For Cd3SeS2 (Cm), we search for the share of S replaced by Te that brings the volume per atom to 32.9 Å³ within 0.3 Å³. Each run is a PBE+D3(BJ) calculation in CP2K. For this question the available settings are 0, 25, 50, 75 and 100 %. Intermediate values cannot be run.

We start at 50 % and obtain 29.7 Å³.

This is too low, and one run does not tell us which way to go, so a second run is made at 100 %. It gives 33.0 Å³. The result lies within the tolerance, which completes the search after two runs.